Among 11 crystals that contain indium, one with an effective electron mass of 0.14 mₑ, within 0.01 mₑ, is sought. Candidates are calculated one at a time with HSE06 in the unnamed code. The table lists the band gap of each candidate, as obtained in earlier calculations.

| candidate | band gap (eV) |
|---|---|
| ZnInCuSe3 (Cm) | 0.962 |
| YInCO (P6_3mc) | 1.986 |
| K2GaInS4 (I-4) | 3.316 |
| AlInCu2SeS3 (P1) | 1.927 |
| In2Cu2Te3S (C2) | 1.017 |
| TaNbIn2O8 (P2) | 5.032 |
| CuInS2 (P-4m2) | 1.211 |
| Ga3In5Sb8 (I-4m2) | 0.317 |
| KInSe2 (R-3m) | 1.971 |
| MgGaInS4 (R3m) | 1.749 |
| InCuSeS (Cc) | 1.075 |

Among crystals that contain indium, those with a larger band gap have mostly had a larger effective electron mass in earlier results, and the choice of candidates follows this.

The first candidate is In2Cu2Te3S, with an effective electron mass of 0.10 mₑ.

This is too low, so a crystal with a larger band gap comes next: CuInS2, with 1.211 eV. It gives 0.15 mₑ.

With the result inside the tolerance of the target, this crystal is the one sought. The search took two runs.